## Adjusting biaxial strain in the (0001) plane to reach a chosen strain normal to the plane in AlGa2InO6 (R3)

The question was at which biaxial strain in the (0001) plane the strain normal to the plane of AlGa2InO6 (R3) came to 1.01 %, within 0.20 %. This was answered by PBEsol calculations in VASP. Runs were possible only at -2.4, -1.2, +1.2 and +2.4 %.

Run 1 was made at +2.4 % and gave -1.77 %. So far the result was too low. It is known that a crystal that is stretched in a plane usually gets thinner across it. On that basis +1.2 % was chosen next. It gave -0.90 %. From a straight line through the last two points, the target lay at about -1.4 %. At -1.2 %, the nearest available setting, the result was 0.94 %. This result was close enough to the target of 1.01 %, within the tolerance, and the search was finished.